At which strain along [100] under uniaxial stress does the volume per atom of NbWMo2S8 (Pmm2) come to 16.852 Å³, to within 0.020 Å³? Calculations with GFN1-xTB in tblite are used to answer this. Calculations are available only at the following settings: -3, -2, -1 and 0 %.

The initial setting is 0 %, and the corresponding result is 17.151 Å³. So far the result is too high. It is known that stretching a crystal usually gives it more volume. The search therefore moves to -1 %, which yields 17.037 Å³.

A linear estimate based on the last two results places the target near -2.6 %. The closest setting that can be used is -3 %, and it yields 16.806 Å³. With the target enclosed by the runs at -3 % and -1 %, the following calculation is made at the intermediate setting -2 %, giving 16.923 Å³. Between the neighbouring settings -3 % and -2 % the result passes the target of 16.852 Å³, but neither setting comes within the tolerance. The setting -3 % gives the closest value, 16.806 Å³. Interpolating linearly, the target would be reached at roughly -2.6 %.

A complete list of the runs, arranged in the order in which they were made, is given in the table below.

\begin{tabular}{lr}
\hline
strain (\%) & volume per atom (Å³) \\
\hline
0 & 17.151 \\
-1 & 17.037 \\
-3 & 16.806 \\
-2 & 16.923 \\
\hline
\end{tabular}